Selecting from mercury-doped crystals that contain aluminium by substitution energy

Which of 10 mercury-doped crystals that contain aluminium has a substitution energy of 0.577 eV, within 0.040 eV? We calculate the substitution energy for one candidate at a time, with PET-OMAD-S in UPET 0.3.1. We already know the distance to the site's neighbours of every candidate from earlier calculations. Here they are.

| candidate | crystal structure | defect | mean distance to neighbours (Å) |
|---|---|---|---|
| Al2CdSe4 | I4_1/amd | Hg-doped, cell of 28 atoms | 2.609 |
| AlIn2As3 | Imm2 | Hg-doped, cell of 30 atoms | 2.612 |
| GaAlAs2 | P3m1 | Hg-doped, −0.8% biaxial strain in the (0001) plane, cell of 36 atoms | 2.577 |
| AlNi | R-3m | Hg-doped, cell of 32 atoms | 2.669 |
| V2AlC | P6_3/mmc | Hg-doped, cell of 32 atoms | 2.834 |
| ZrAl3 | I4/mmm | Hg-doped, cell of 36 atoms | 2.944 |
| AlGa5As6 | P3m1 | Hg-doped, cell of 36 atoms | 2.591 |
| AlAs | rock salt | Hg-doped, cell of 32 atoms | 2.740 |
| Al2Pt | antifluorite | Hg-doped, cell of 24 atoms | 2.675 |
| Ti3Al8Mo | Imm2 | Hg-doped, cell of 24 atoms | 2.829 |

Earlier data on mercury-doped crystals that contain aluminium show a trend. Those with a larger distance to the site's neighbours mostly have a lower substitution energy. We let this trend guide the search.

Hg-doped AlIn2As3 goes first. It gives 1.422 eV. Too high. Hg-doped V2AlC has a larger distance to the site's neighbours, 2.834 Å. Its result is 0.935 eV. Above the target. Next comes Hg-doped ZrAl3, with a larger distance to the site's neighbours of 2.944 Å. It gives 0.578 eV. That matches the target of 0.577 eV, and we stop here after three runs.